Aim: find which of 12 crystals that contain gallium has a maximum zone-centre phonon frequency without LO shift of 805.2 cm⁻¹, within 20.0 cm⁻¹. The maximum zone-centre phonon frequency without LO shift is calculated with SevenNet-0 in SevenNet 0.13.0, one candidate at a time. The mean nearest-neighbour distance of every candidate is known from earlier calculations:

```
candidate             mean nearest-neighbour distance (Å)
Sc2AlGaO6 (P-6m2)                                  1.9541
Y3ScGa2N6 (C2/m)                                   2.2816
Ga7Sb2P5 (R3m)                                     2.4033
GaAlN2 (R3m)                                       1.9223
Al3GaIn2N6 (Cm)                                    1.9539
ScAl2GaO6 (Pm)                                     1.8680
Ga3InP4 (Amm2)                                     2.4080
MgGaCd (I-4m2)                                     2.8847
Zr3Ga2Cu4 (P-62m)                                  2.5551
Al2Ga3InSb6 (P3m1)                                 2.7065
YSc2Ga2N5 (Immm)                                   2.1950
Al2Ga3Sb2As3 (I-4m2)                               2.5380
```

Guide for the search: in earlier results for crystals that contain gallium, the maximum zone-centre phonon frequency without LO shift is mostly lower where the mean nearest-neighbour distance is larger.

Start with Al3GaIn2N6. The run gives 696.1 cm⁻¹. Below the target. Next candidate: ScAl2GaO6, with a smaller mean nearest-neighbour distance of 1.8680 Å. Result: 813.8 cm⁻¹. It meets the target of 805.2 cm⁻¹ within the tolerance. The search stops after two runs.